## Selecting from crystals of space group Pnma by band gap

Which of 12 crystals of space group Pnma has a band gap of 5.772 eV, within 0.200 eV? We calculate the band gap for one candidate at a time, with TASK in VASP 6.6.1. The geometries are those relaxed with r2SCAN, not with the method used for the values.

Each candidate comes with a known mean atomic mass, listed below.

```
candidate  mean atomic mass (u)
Al2Ru                        52
CuSbS2                       62
YTa3O9                       60
Mg2Ge                        40
SnS                          75
GaPbBO4                      50
LuTa3O9                      66
BaGaBO4                      40
Al2Os                        81
GaSnBO4                      38
SrGaBO4                      33
LaTa3O9                      64
```

Earlier data on crystals of space group Pnma show a trend. Those with a higher mean atomic mass mostly have a smaller band gap. We let this trend guide the search.

1. The search begins with SnS, at a band gap of 1.778 eV.
2. The value falls short. We choose GaPbBO4, whose mean atomic mass of 50 u is lower. The calculation yields 4.780 eV.
3. Below the target. Next comes Mg2Ge, with a lower mean atomic mass of 40 u. It gives 0.000 eV.
4. Mg2Ge breaks the rule of thumb. Its result moves away from the target. The mean atomic mass alone does not decide. We continue. We need a higher value, so we move to a lower mean atomic mass. SrGaBO4 has 33 u and gives 5.871 eV.

This crystal meets the target. No further calculation is needed.